Our aim was to identify, among 11 crystals of space group P4/mmm, a crystal with a minimum direct gap of 2.789 eV to within 0.060 eV. Each candidate's minimum direct gap was calculated in turn with SCAN in GPAW. We took the crystal structures as relaxed earlier with PBEsol.

The mean atomic mass of every candidate is already known and is listed in the table below.

| candidate | mean atomic mass (u) |
|---|---|
| CaZrAl2O6 | 28.13 |
| K3BaSe2Cl | 64.00 |
| Sr2ZrTiO6 | 41.03 |
| ZrAl2PbO6 | 44.84 |
| K3BaSe2Br | 70.35 |
| ZrTiPb2O6 | 64.95 |
| Sr2HfTiO6 | 49.76 |
| Ba2ZrTiO6 | 50.97 |
| TiSnPb2O6 | 67.70 |
| ScInN2 | 46.95 |
| SrZrAl2O6 | 32.88 |

For crystals of space group P4/mmm, previous results indicate that the minimum direct gap tends to be smaller where the mean atomic mass is higher, and the choice of the next candidate followed this trend.

A first calculation, for ScInN2, yielded a minimum direct gap of 1.361 eV. The result was too low. We therefore chose a candidate with a lower mean atomic mass, CaZrAl2O6 with 28.13 u, and obtained 2.876 eV. Following a straight line through the previous two results, we looked for a mean atomic mass near 29.21 u. The best match left was SrZrAl2O6, with 32.88 u, and it gave 2.770 eV. This is the crystal that was sought, so the search ended here after three runs.